Finding the strain along [100] under uniaxial stress at which Ni2Pd2SiGe3 (Pm) reaches a target density

Sought: the strain along [100] under uniaxial stress that brings the density of Ni2Pd2SiGe3 (Pm) to 8.33 g/cm³, within 0.01 g/cm³. Each run uses r2SCAN in the unnamed plane-wave code. Runs are restricted to -1.5, 0, +1.5 and +3 %, and the search is confined to these settings.

The first run, at 0 %, gives 8.30 g/cm³. It is known that stretching a crystal usually lowers its density. Because the current value is too low, the next run used -1.5 % and obtained 8.33 g/cm³. Since the result is within the tolerance, the search ends.